# Mean nearest-neighbour distance of SiGe2SnO8 (P-1) tuned by biaxial strain in the (001) plane

Calculations with r2SCAN in VASP 6.6.1 were used to find the biaxial strain in the (001) plane that brought the mean nearest-neighbour distance of SiGe2SnO8 (P-1) to 1.837 Å, within 0.001 Å. Only the settings -0.5, 0, +0.5 and +1 % were available for runs.

The first run, at 0 %, gave 1.841 Å. The value so far was too high. Since stretching a crystal usually moves its atoms apart, the next run used -0.5 %, on the side this pointed to, and gave 1.837 Å. The search ended here, since the result was inside the tolerance. Total: two runs.